Using MACE-MPA-0 in MACE, I calculate the surface energy of one candidate at a time until one of 15 films that contain cadmium reaches 0.145 J/m², within 0.030 J/m².

From earlier calculations I already know the mean nearest-neighbour distance of each candidate:

| candidate | crystal structure | film | mean nearest-neighbour distance (Å) |
|---|---|---|---|
| HgCdTe2(11-20) | P3m1 | 4.7 Å | 2.80 |
| MgCdSe2(110) | I-42d | 4.2 Å | 2.54 |
| Zn4CdSe5(100) | I-4m2 | 4.1 Å | 2.43 |
| ZnCdHg2S4(010) | Cm | 10.3 Å | 2.45 |
| CdTe(10-10) | wurtzite | 12.1 Å | 2.83 |
| Sr2CdPt2(100) | Immm | 9.1 Å | 2.85 |
| Cd2AgAuSb2(11-20) | R3m | 4.7 Å | 2.76 |
| ZnCd2Se2S(100) | I-4m2 | 6.3 Å | 2.51 |
| CdSnS3(11-20) | R-3 | 6.6 Å | 2.49 |
| ScInCdO4(11-20) | R3m | 8.7 Å | 2.11 |
| Cd5Te4Se(100) | I-4m2 | 9.1 Å | 2.77 |
| Mg2CdO3(010) | Immm | 4.4 Å | 2.17 |
| CdGeN2(11-20) | P3m1 | 4.9 Å | 1.92 |
| CdZnS2(110) | I-42d | 7.9 Å | 2.37 |
| Cd2SeS(100) | Pmn2_1 | 4.2 Å | 2.53 |

Among films that contain cadmium, a larger mean nearest-neighbour distance mostly goes with a lower surface energy, as earlier results show. This tells me which candidate to try.

1. My first calculation is for HgCdTe2(11-20), and it gives 0.099 J/m².
2. The value falls short of the target, so I move to Cd2AgAuSb2(11-20), whose mean nearest-neighbour distance of 2.76 Å is smaller. The calculation gives 0.338 J/m².
3. To bring the value down, I go to a crystal with a larger mean nearest-neighbour distance: Cd5Te4Se(100) (2.77 Å). It gives 0.172 J/m².

With this crystal I have found the one with 0.145 J/m², after three runs in all.